### The uniaxial stress of ZnAu7 (P2/m) as a function of strain along [010] under uniaxial stress

We seek the strain along [010] under uniaxial stress for which the calculated uniaxial stress of ZnAu7 (P2/m) equals -1.426 GPa within 0.100 GPa. All runs use PBEsol in VASP 6.6.1. Calculations are available only at the following settings: -1.5, -0.75, +0.75 and +1.5 %.

The first run, at +1.5 %, gives 0.965 GPa. The current value is too high, and more stretching needs more tensile stress. Accordingly, -0.75 % is chosen next. It gives -0.746 GPa.

From a linear estimate based on the last two runs, the target should be reached at roughly -1.64 %. The nearest available setting is -1.5 %, so the next run is made there. It gives -1.405 GPa. This meets the target of -1.426 GPa within the tolerance. The search is complete.